This section determines the strain along [100] under uniaxial stress for which BaAgSeF (P4/nmm) has a minimum direct gap of 1.216 eV, with a tolerance of 0.006 eV. The calculations were done with VASP 6.6.1 at the PBEsol level. Only the settings 0, +1, +2 and +3 % can be run.

At 0 %, the calculated value is 1.279 eV. Starting from an end setting gave a result that is too high. The search therefore proceeds in the one direction left open, to +1 %, where the result is 1.253 eV. A straight line through the last two runs reaches the target at about +2.4 %. The nearest available setting is +2 %, which gives 1.226 eV. The last step went in the right direction but not far enough, so the next run is at +3 %. It gives 1.198 eV. No setting satisfies the tolerance. The neighbouring settings +2 % and +3 % bracket the target of 1.216 eV, and of these +2 % comes closest, with 1.226 eV. Interpolating linearly between them places 1.216 eV at about +2.4 %.

A complete list of the runs, in order of execution, follows.

| strain (%) | minimum direct gap (eV) |
|---|---|
| 0 | 1.279 |
| 1 | 1.253 |
| 2 | 1.226 |
| 3 | 1.198 |